## Search over share of In replaced by Ga for a target band gap in InN (zinc blende)

This search looks for the share of In replaced by Ga that brings the band gap of InN (zinc blende) to 2.1 eV within 0.1 eV. All runs use HSE06 in VASP 6.6.1. Structures used here come from an earlier relaxation with PBEsol. The available settings were limited to 0, 25, 50, 75 and 100 %.

The search begins at 0 %, with a result of 0.5 eV.

With the first setting already at the limit of the range and its result too low, every remaining candidate lies on one side. Next in line is 25 %, with a result of 1.0 eV.

According to a straight line through the two latest runs, the target should be met near 80 %. The nearest setting, 75 %, gives 2.2 eV.

That result lies close enough to 2.1 eV, so no further run is needed.